For Ca4SbPO (I4mm), we searched for the biaxial strain in the (001) plane that brings the mean nearest-neighbour distance to 2.604 Å, allowing a deviation of 0.001 Å, using PBE as implemented in VASP. Runs are available at -0.8, 0, +0.8 and +1.6 % and at no other settings.

A first run at 0 % returns 2.596 Å. The value so far is too low. Since stretching a crystal usually moves its atoms apart, the next run moved to +0.8 %, which gave 2.601 Å. From a straight line through the last pair of results, the target should be reached near +1.28 %. The nearest setting available to us is +1.6 %, and it yields 2.604 Å. That result lies within the tolerance, and no further runs were needed. The search took three runs in total.